Finding the share of Al replaced by In that gives AlBN2 (P3m1) the wanted maximum zone-centre vibration frequency

We want the share of Al replaced by In at which AlBN2 (P3m1) has a maximum zone-centre vibration frequency of 1035 cm⁻¹, within 6 cm⁻¹. The calculations for this are done with PBEsol in VASP. One practical point before we go on: calculations can be done only at 0, 33.3, 66.7 and 100 %.

Our first run is at 100 %. It gives 1136 cm⁻¹. Here is what we know so far: the first run used the end of the range, and its value is too high. The remaining settings all lie on one side of it. Trying 66.7 % next, we get 1093 cm⁻¹. A straight line through the last two runs reaches the target at about 22 %. The nearest setting available is 33.3 %, and it gives 1047 cm⁻¹. The value moved towards the target but did not reach it, so we continue to 0 % and get 1018 cm⁻¹. Neither 0 % nor 33.3 % gets within the tolerance, even though the target of 1035 cm⁻¹ lies between their results and no setting lies between them. We take 33.3 % as the closest, with 1047 cm⁻¹. For a rough idea, a straight line between the two results meets the target at about 20 %.